For RhPb (P6/mmm), we look for the strain along [0001] under uniaxial stress at which the volume per atom comes to 20.667 Å³, within 0.008 Å³. Each run is a calculation with PBEsol in ABINIT. Calculations are available only at the following settings: 0, +0.5, +1 and +1.5 %.

At 0 %, the first calculation gives 20.614 Å³. The value so far is too low. Since stretching a crystal usually gives it more volume, the next setting should lie on the side this indicates, so we try +0.5 %. It gives 20.670 Å³. The search therefore ends after two runs, since the result is within the tolerance. If we interpolate between the runs, exactly 20.667 Å³ corresponds to about +0.473 %.